**Searching crystals of space group P4mm for a target mean nearest-neighbour distance**

Here the question is which of 12 crystals of space group P4mm gives a mean nearest-neighbour distance of 2.4934 Å. A deviation of 0.0300 Å is allowed. The mean nearest-neighbour distance is calculated candidate by candidate, using PBE in VASP.

No calculation is needed for the mean atomic mass. It is known for every candidate, as listed.

```
candidate	mean atomic mass (u)
Na2Tl2PBr	94.27
ZrHfZn2	100.12
SrTiRuPbO6	53.98
ZrTiSn2O6	47.25
Al3CuPtRh	73.75
FeCoNi9Pt	69.84
TaAlCoRu	91.98
ZrHfTi2N4	52.68
BaHfFe2Si2	80.61
Al2CoNi2Ge	50.49
CrBiO3	61.79
Ba3SrSc2Nb2O12	48.37
```

The choice is guided by earlier results. In crystals of space group P4mm, the mean atomic mass and the mean nearest-neighbour distance mostly rise together. A higher mean atomic mass points to a larger mean nearest-neighbour distance. CrBiO3 is calculated first. The result is 2.0257 Å. The value is too low. The next crystal, TaAlCoRu, has a higher mean atomic mass: 91.98 u. It gives 2.6151 Å. Use a straight line through the two latest results. It suggests a mean atomic mass of about 85.75 u. The nearest candidate left is BaHfFe2Si2, at 80.61 u. It gives 2.5278 Å. A linear estimate points to a mean atomic mass of roughly 76.13 u. Of the remaining crystals, Al3CuPtRh is closest, with 73.75 u. The calculation gives 2.6129 Å. The result for Al3CuPtRh moved away from the target. This goes against the rule of thumb. So the mean atomic mass is not all that counts. The search goes on. To bring the value down, a candidate with a lower mean atomic mass was needed. The choice was FeCoNi9Pt, at 69.84 u, and its result was 2.4839 Å. This crystal meets the target of 2.4934 Å. The search is complete.